### Determination of the biaxial strain in the (111) plane required for a target maximum zone-centre phonon frequency without LO shift in ScS (rock salt)

The biaxial strain in the (111) plane at which the maximum zone-centre phonon frequency without LO shift of ScS (rock salt) reaches 281.91 cm⁻¹, within 1.00 cm⁻¹, was determined from PET-OMat-S calculations performed with UPET. The available settings are restricted to 0, +1.5, +3 and +4.5 %.

A first run at 0 % gave 304.22 cm⁻¹. The first run sat at the edge of the available settings and exceeded the target. The search therefore moved inward to +1.5 %, where the result was 298.09 cm⁻¹. Linear estimation from the last two runs gives approximately +5.5 %. The calculation was therefore performed at +4.5 %, the nearest setting available, and gave 282.40 cm⁻¹. The target of 281.91 cm⁻¹ is thus met within the tolerance, and the search was concluded after three runs.